Using Quantum ESPRESSO with PBE, we calculate the electron affinity of 11 films with (010) faces one at a time, until one reaches 4.93 eV within 0.10 eV.

Earlier calculations provide the band gap of every candidate, which we collect here.

| candidate | crystal structure | film | band gap (eV) |
|---|---|---|---|
| Ca2HF3(010) | – | 8 Å, H at the surface | 3.2 |
| Al3GaAs3P(010) | Cm | 6.0 Å | 0.4 |
| Y2O3(010) | Pbcn | 5.8 Å | 2.7 |
| ZnCdHgS3(010) | Cm | 6.1 Å | 1.5 |
| Al2InAsP2(010) | – | 12 Å, As at the surface | 1.0 |
| LiLa2RuO6(010) | P2_1/c | 5.8 Å | 0.7 |
| Zr2HfTiO8(010) | Cmmm | 10.3 Å | 1.5 |
| NaLiCl2O8(010) | Amm2 | 6.8 Å | 5.5 |
| GeSe2(010) | Fdd2 | 10.1 Å | 1.1 |
| Sn2Pb3S5(010) | C2/m | 4.2 Å | 1.6 |
| GaAlN2(010) | Cm | 7.9 Å | 2.1 |

The choice is guided by what earlier results show for films with (010) faces. Within this group, a larger band gap mostly comes with a smaller electron affinity.

1. Our starting candidate is ZnCdHgS3(010). Its electron affinity turns out to be 4.32 eV.
2. The result is below the target. We therefore choose a candidate with a smaller band gap, namely Al3GaAs3P(010) at 0.4 eV, and obtain 4.98 eV.

This crystal is the one we were looking for, so the search ends here.